Sought: a crystal, out of 10 crystals of space group P3m1, whose elastic constant C33 is within 10.0 GPa of 129.4 GPa. Method: PET-OMAD-S. Program: UPET. One candidate per run. Values of the mean nearest-neighbour distance from earlier calculations are given for each candidate in the table below.

```
candidate   mean nearest-neighbour distance (Å)
Ga3InSb3As                                2.604
MgSnAs2                                   2.583
Zn2SeS                                    2.351
Si7Sn5                                    2.482
Ga3InB2N6                                 1.777
CaMg2BiP                                  2.753
Ta2V2CN                                   2.067
YScGaN3                                   2.238
TaWPC                                     2.165
AlIn2SbP2                                 2.505
```

Earlier results for crystals of space group P3m1 show that those with a larger mean nearest-neighbour distance mostly have a lower elastic constant C33. This guides the choice of candidates.

First, TaWPC is calculated, giving 272.7 GPa.

Since the result exceeds the target, the search turns to Si7Sn5, whose mean nearest-neighbour distance is larger, at 2.482 Å. Its result is 112.9 GPa.

The result is too low. Zn2SeS, with a smaller mean nearest-neighbour distance of 2.351 Å, follows and gives 132.7 GPa.

With a deviation from 129.4 GPa inside the tolerance, this crystal is the one sought.